The search covers 16 films with (100) faces, looking for a net spin moment per atom of 1.09 μB with a tolerance of 0.08 μB. Each candidate is calculated separately with WC in SIESTA. Structural relaxation preceded these calculations and used PBEsol.

The following table collects the density of states near the Fermi level of each candidate from earlier calculations.

| candidate | crystal structure | film | DOS within 0.2 eV of the Fermi level (states/eV per atom) |
|---|---|---|---|
| Co2C(100) | Pnnm | 4.3 Å | 1.230 |
| VO2(100) | – | 11 Å, O at the surface | 0.433 |
| Mn2Fe2Co(100) | C2/m | 11.5 Å | 1.183 |
| V5Se2O8(100) | – | 11 Å, Se at the surface | 0.468 |
| Mn2As(100) | P4/nmm | 8.9 Å | 0.745 |
| LaMnRuSi2(100) | I-4m2 | 6.1 Å | 0.615 |
| RbZrFeAs2(100) | I-4m2 | 8.4 Å | 0.547 |
| CoCu4(100) | C2/m | 7.3 Å | 0.882 |
| MnGaNi2(100) | I4/mmm | 7.5 Å | 0.710 |
| Fe3NiP2(100) | Pmn2_1 | 5.3 Å | 0.928 |
| TiVO4(100) | P-42_1m | 4.6 Å | 0.358 |
| HfVO4(100) | P-42_1m | 4.7 Å | 0.454 |
| V5S2O8(100) | – | 11 Å, S at the surface | 0.443 |
| FeCo2Ni(100) | I-4m2 | 5.2 Å | 1.112 |
| MnFeNi(100) | I4mm | 3.6 Å | 1.173 |
| FeCoNi(100) | I4mm | 4.9 Å | 1.228 |

For films with (100) faces, earlier results link a higher density of states near the Fermi level with a larger net spin moment per atom in most cases, which indicates where to look next.

For VO2(100), the first candidate, the result is 0.33 μB. A value that is too low calls for a higher density of states near the Fermi level, so Mn2As(100), whose density of states near the Fermi level is 0.745 states/eV per atom, is calculated next, giving 1.79 μB. From a linear estimate, the target should correspond to a density of states near the Fermi level of about 0.595 states/eV per atom. Next is LaMnRuSi2(100), whose density of states near the Fermi level of 0.615 states/eV per atom is nearest to that, giving 0.57 μB. A straight line through the last two results puts the target at a density of states near the Fermi level of about 0.670 states/eV per atom. Of the remaining candidates, MnGaNi2(100) comes nearest with 0.710 states/eV per atom and gives 1.06 μB. This crystal is the one sought, which ends the search after four runs.